**Finding a target elastic constant C11 among crystals that contain strontium**

This section looks for an elastic constant C11 of 99.2 GPa, within 3.0 GPa, among 9 crystals that contain strontium. We compute the elastic constant C11 of each candidate separately, with GAM in VASP. The following table lists the formation energy of the candidates. All values come from earlier calculations.

\begin{tabular}{lrr}
\hline
candidate & structure & formation energy (eV/atom) \\
\hline
SrCa2SbN & P4/mmm & -0.5566 \\
SrIrAs & P6\_3/mmc & -0.3322 \\
SrCa2Se3 & P-3m1 & -1.6366 \\
SrRhAs & P6\_3/mmc & -0.4708 \\
SrCa2Te3 & P-3m1 & -1.2777 \\
SrCa2S3 & P-3m1 & -1.8197 \\
Sr2Au2AsP & P-6m2 & -0.5453 \\
SrCa2AsN & P4/mmm & -0.5327 \\
SrB2C2 & I4/mcm & -0.0156 \\
\hline
\end{tabular}

In earlier results for crystals that contain strontium, the formation energy and the elastic constant C11 mostly rise together. A higher formation energy thus points to a higher elastic constant C11. This guides the choice. The first candidate is SrB2C2. Its elastic constant C11 comes out at 381.2 GPa. Too high. The next candidate should have a lower formation energy. SrCa2Se3, at −1.6366 eV/atom, gives 77.4 GPa. Too low. The next candidate should have a higher formation energy. SrCa2SbN, at −0.5566 eV/atom, gives 96.3 GPa. This crystal meets the target of 99.2 GPa. No more candidates need testing.